### Matching a target maximum gap near the Fermi level within scandium-doped crystals

To find which of 10 scandium-doped crystals has a maximum gap near the Fermi level of 3.2 eV within 0.2 eV, candidates are calculated one at a time with r2SCAN in the unnamed code. Earlier calculations give the distance to the site's neighbours of each candidate, as listed below.

\begin{tabular}{lrrr}
\hline
candidate & crystal structure & defect & mean distance to neighbours (Å) \\
\hline
BaLaAlS4 & P2\_1/m & Sc-doped, cell of 28 atoms & 2.698 \\
Mg2InAgTe4 & I-42m & Sc-doped, cell of 40 atoms & 2.792 \\
Zr3HfO8 & Pmm2 & Sc-doped, cell of 24 atoms & 2.091 \\
Cs2SnCl6 & Fm-3m & Sc-doped, cell of 36 atoms & 2.484 \\
CaClF & P6\_3/mmc & Sc-doped, cell of 24 atoms & 2.125 \\
PbTe & rock salt & Sc-doped, cell of 32 atoms & 3.033 \\
La2O3 & P-3m1 & Sc-doped, cell of 45 atoms & 2.556 \\
Y2Si2O7 & C2/m & Sc-doped, cell of 33 atoms & 2.128 \\
Al2Ga3InN6 & P-4m2 & Sc-doped, cell of 48 atoms & 2.069 \\
Ti4Co4SbAs3 & P-43m & Sc-doped, cell of 24 atoms & 2.544 \\
\hline
\end{tabular}

The choice is guided by a trend seen in earlier results for scandium-doped crystals: those with a larger distance to the site's neighbours mostly show a smaller maximum gap near the Fermi level. Starting with Sc-doped CaClF, the maximum gap near the Fermi level comes out at 5.1 eV. To bring the value down, a crystal with a larger distance to the site's neighbours is chosen: Sc-doped Ti4Co4SbAs3, at 2.544 Å. It gives 1.2 eV. The result is below the target. The next candidate, Sc-doped Y2Si2O7, has a smaller distance to the site's neighbours of 2.128 Å and gives 5.5 eV. Too high, so Sc-doped Cs2SnCl6 is tried next, with a larger distance to the site's neighbours of 2.484 Å. Its result is 3.2 eV. Since the value is within the tolerance, this crystal is the answer, and no further crystals need to be checked.